## Finding a crystal with a set elastic constant C11 among crystals of two elements

The task is to find which of 9 crystals of two elements has an elastic constant C11 of 393.08 GPa, within 10.00 GPa. The elastic constant C11 is calculated for one candidate at a time, with vdW-DF in SIESTA 5.4.2. The table shows the volume per atom for each candidate. These values were obtained in earlier calculations.

| candidate | structure | volume per atom (Å³) |
|---|---|---|
| Co3Mo | Cu3Au type | 11.9 |
| Mg2Si | antifluorite | 22.2 |
| LiMg | CsCl type | 20.6 |
| Si3N4 | P6_3/m | 10.9 |
| ZnO | zinc blende | 12.9 |
| LiAg | CsCl type | 16.7 |
| ZnCu | CsCl type | 13.8 |
| TaCo3 | Cu3Au type | 12.4 |
| OsS2 | Pa-3 | 16.0 |

Within crystals of two elements, the elastic constant C11 is mostly lower where the volume per atom is larger. This rule from earlier results directs the search. A first calculation for Co3Mo yields an elastic constant C11 of 367.44 GPa. The result is too low. So the search turns to a smaller volume per atom. The choice is Si3N4, at 10.9 Å³. Its result is 387.47 GPa. The result matches the target of 393.08 GPa within the tolerance. The search ends with this crystal.